Selection of a crystal with a target band gap from crystals of space group I-42m

Among 10 crystals of space group I-42m, the one with a band gap of 1.19 eV, within 0.10 eV, is sought. The band gap is calculated with r2SCAN+rVV10 in VASP for one candidate at a time.

For all candidates, the mean atomic mass is available in advance, as listed below.

```
candidate   mean atomic mass (u)
Zr2HfTiO8                   44.7
AlGaTl2Se4                 102.7
CaLi2GeO4                   23.8
AgIO4                       49.8
Si7Sn                       39.4
Zr3TiO8                     37.5
ScAl2BiO6                   40.4
Ga4Bi2SbP                  106.2
Ag2WSe4                    102.2
Mg4TeSe2S                   51.9
```

Among crystals of space group I-42m, earlier results show that the band gap is mostly smaller where the mean atomic mass is higher. The candidates are chosen with this in mind. The calculation of CaLi2GeO4 is carried out first and gives 4.86 eV. A higher mean atomic mass is sought in the next candidate because the last result lies above the target. This leads to Ag2WSe4, with 102.2 u, which gives 1.16 eV. With this result inside the tolerance, the crystal is identified as the one sought, after two runs.